Among 12 crystals that contain bismuth, one with a Young's modulus of 72.38 GPa, within 5.00 GPa, was sought. Candidates were calculated one after another with SevenNet-0+D3(BJ) in SevenNet.

For reference, the candidates' formation energies from earlier calculations were as follows.

```
candidate,structure,formation energy (eV/atom)
In3BiO6,R3,-1.573
BiSbTe2Se,P2_1/m,-0.246
Ga2BiSbTe6,Pm,-0.217
AlGaBi2O6,P-6m2,-1.803
RbKBi2F8,P2/m,-2.620
Bi3SbS6,R3m,-0.441
Bi2Sb2TeSe2S3,Pm,-0.321
ScBi2SbTe4Se2,Pm,-0.504
ScGa2BiO6,R3,-2.169
KLiBi2O6,R3,-1.221
LiSn2BiO6,P4/mmm,-1.508
LaGd3Pt4Bi4,P-43m,-1.021
```

The search drew on earlier results for crystals that contain bismuth, in which a higher formation energy mostly coincided with a lower Young's modulus. Candidate 1, KLiBi2O6, gave a Young's modulus of 118.95 GPa. The result lay above the target. The next candidate, ScBi2SbTe4Se2, had a higher formation energy (-0.504 eV/atom) and gave 31.49 GPa. A linear estimate from the last two results placed the target near a formation energy of -0.839 eV/atom. The closest candidate left was LaGd3Pt4Bi4, at -1.021 eV/atom, which gave 70.56 GPa. The match was found here, after three runs.